Target: a work function of 4.80 eV, within 0.05 eV. Candidates: 11 films with (111) faces. Each is calculated with PBE in VASP, one at a time. Earlier calculations give the mean nearest-neighbour distance for each candidate. These values are listed below.

| candidate | crystal structure | film | mean nearest-neighbour distance (Å) |
|---|---|---|---|
| GaAuGe(111) | – | 7 Å, Ge at the surface | 2.66 |
| Cd2AgAu(111) | – | 7 Å, Cd at the surface | 2.93 |
| Zr3Al(111) | Cu3Au type | 5.1 Å | 2.93 |
| Ag(111) | fcc | 9.6 Å | 2.92 |
| NbRu3(111) | Cu3Au type | 9.0 Å | 2.63 |
| PtSn2(111) | fluorite | 11.3 Å | 2.79 |
| PdPt3(111) | Cu3Au type | 6.9 Å | 2.78 |
| Pd(111) | fcc | 15.9 Å | 2.78 |
| MgTe2(111) | Pa-3 | 8.2 Å | 2.81 |
| Sn(111) | fcc | 5.6 Å | 3.24 |
| Rh(111) | fcc | 8.9 Å | 2.68 |

Among films with (111) faces, earlier results link a larger mean nearest-neighbour distance to a smaller work function in most cases. We use this to choose. We start with PdPt3(111), which gives 5.58 eV. The value is above the target, so we pick a larger mean nearest-neighbour distance. Cd2AgAu(111) has 2.93 Å and gives 4.15 eV. The linear estimate for the mean nearest-neighbour distance is about 2.86 Å. MgTe2(111) comes closest among the remaining candidates, at 2.81 Å. Result: 4.78 eV. That is within the tolerance, so this crystal is the one sought. The search took three runs.